Which of 8 crystals of space group P4/mbm has a density of states near the Fermi level of 1.149 states/eV per atom, within 0.010 states/eV per atom? Calculations with PBE in SIESTA 5.4.2 are run for one candidate at a time.

The volume per atom of every candidate is known from earlier calculations. The following table collects these values.

| candidate | volume per atom (Å³) |
|---|---|
| Ca2Au2Pb | 25.8 |
| SrNbO3 | 13.4 |
| SrRuO3 | 12.5 |
| La3Si2 | 28.2 |
| La2Pd2Pb | 25.9 |
| Hf3Si2 | 18.2 |
| Zr3Si2 | 18.8 |
| La2Pd2Bi | 26.1 |

In crystals of space group P4/mbm, the density of states near the Fermi level has mostly increased with the volume per atom in earlier results. The search relies on this tendency when choosing candidates.

The first candidate is SrNbO3. Its density of states near the Fermi level comes out as 0.260 states/eV per atom. Since the result is too low, a candidate with a larger volume per atom is chosen. La3Si2 has a volume per atom of 28.2 Å³ and gives 1.149 states/eV per atom. This crystal is therefore the one sought, and the search ends.